Finding the pressure that gives V3Si (Pm-3n) a chosen volume per atom

At what pressure does the volume per atom of V3Si (Pm-3n) come to 12.820 Å³, within 0.040 Å³? To answer this, we carried out PBE calculations with VASP 6.6.1. Only the settings 0, 3, 6, 9 and 12 GPa are accessible in these calculations.

At 0 GPa, the first calculation yields 13.008 Å³.
At this point the value is too high. It is known that pressure lowers the volume per atom. Following this, we chose 6 GPa, which gives 12.633 Å³.
Fitting a straight line to the last two points gives an estimate of about 3.0 GPa. The next run is at the nearest available setting, 3 GPa, and gives 12.813 Å³.
This is within the tolerance, so the search is complete.

Each run mentioned in the text appears in the table below, arranged in the order of calculation.

| pressure (GPa) | volume per atom (Å³) |
|---|---|
| 0 | 13.008 |
| 6 | 12.633 |
| 3 | 12.813 |